**Screening crystals of space group R3 that contain sulfur for a given band gap**

We search 10 crystals of space group R3 that contain sulfur for a band gap of 0.95 eV, within 0.08 eV, calculating one candidate after another with r2SCAN as implemented in GPAW.

The formation energy of every candidate is already known from earlier calculations. The table below collects these values.

| candidate | formation energy (eV/atom) |
|---|---|
| Pd4SeS7 | -0.28 |
| AlGaIn2S6 | -0.83 |
| InSnPS6 | -0.32 |
| Pd4Se5S3 | -0.27 |
| AlGa2InS6 | -0.82 |
| Zn3Al2S6 | -1.12 |
| Zn3Se2S | -0.89 |
| Ag6SbPS6 | -0.20 |
| Zn5CdSe4S2 | -0.86 |
| Co4Se5S3 | -0.29 |

Earlier work on crystals of space group R3 that contain sulfur suggests a helpful rule for them: where the formation energy is higher, the band gap is mostly smaller. This guides the choice.

Our first calculation, for Zn3Al2S6, yields 3.18 eV.

The last result is too high, which points to a crystal with a higher formation energy. For InSnPS6, with -0.32 eV/atom, we get 0.98 eV.

This is the crystal we were looking for, so the search stops here.